This section looks for the share of In replaced by Ga that gives ScIn3O6 (R3) a volume per atom of 10.549 Å³, allowing a tolerance of 0.100 Å³. The calculations were carried out with PBE in Quantum ESPRESSO 7.5. The calculations were limited to the settings 0, 33.3, 66.7 and 100 %. Any answer therefore refers to one of these values rather than to a point in between.

The search began with a run at 0 %, giving 12.849 Å³.

The first run used the setting at one end of the available range, and the value it gave was too high. This meant that only the settings on one side of it were left to try, so the next run used 33.3 %, which gave 12.053 Å³.

A straight line through the last two runs reaches the target at about 96 %. The nearest available setting is 100 %, which gives 10.536 Å³.

This is close enough to 10.549 Å³ to meet the tolerance, and so the search ended.

The following table brings together all of the runs, listed in the order they were completed.

```json
[
  {"share replaced (%)": 0, "volume per atom (Å³)": 12.849},
  {"share replaced (%)": 33.3, "volume per atom (Å³)": 12.053},
  {"share replaced (%)": 100, "volume per atom (Å³)": 10.536}
]
```